We looked for the pressure that brings the minimum direct gap of Mg3CdO4 (Pm-3m) to 5.468 eV, with a tolerance of 0.020 eV, using TASK in GPAW. The structures we used were relaxed beforehand with a different method, PBEsol. Only the settings 0, 1.5, 3, 4.5 and 6 GPa were possible for the runs.

We started at 0 GPa and got 5.136 eV. The value from the first run, at the extreme setting, was too low. With only one direction left to go, we moved on to 3 GPa. This run gave 5.303 eV.

A linear estimate based on the last two runs gives about 6.0 GPa. We ran 6 GPa, as close to that as possible, and obtained 5.458 eV. That is within the tolerance, so the search stops here.